Screening crystals of space group Pm for a target shear modulus

To identify which of 10 crystals of space group Pm has a shear modulus of 37 GPa, within 2 GPa, candidates are calculated singly with SevenNet-0 in SevenNet. Earlier calculations give the following values of formation energy for the candidates.

```
candidate      formation energy (eV/atom)
ScBiSb2Te3Se3                       −0.54
Ti2TaPd3SiGe2                       −0.68
Co5Ni3Si3Ge5                        −0.37
Ni4Pt4Si7Ge                         −0.58
Si3Ge8Sn6C3                          0.44
Ni3Si2Ge                            −0.37
Al3CoNi3Pt                          −0.63
GdY3Al4O12                          −3.34
Ga2In2SbP3                          −0.22
Hf2TiVSi4                           −0.68
```

As a guide, earlier data on crystals of space group Pm show that the shear modulus is mostly lower for those whose formation energy is higher.

The first candidate is Al3CoNi3Pt, with a calculated shear modulus of 52 GPa. With the result too high, the search turns to a higher formation energy. Ga2In2SbP3, with −0.22 eV/atom, gives 20 GPa. The result is too low. The next candidate, ScBiSb2Te3Se3, has a lower formation energy (−0.54 eV/atom) and gives 5 GPa. With ScBiSb2Te3Se3, the result moved away from the target instead of toward it. The formation energy evidently does not account for everything, and the search continues. Since the value falls short of the target, a crystal with a lower formation energy is chosen next. This is Ni4Pt4Si7Ge, at −0.58 eV/atom, which gives 36 GPa. The target of 37 GPa is met by Ni4Pt4Si7Ge, at 36 GPa. The search took four runs.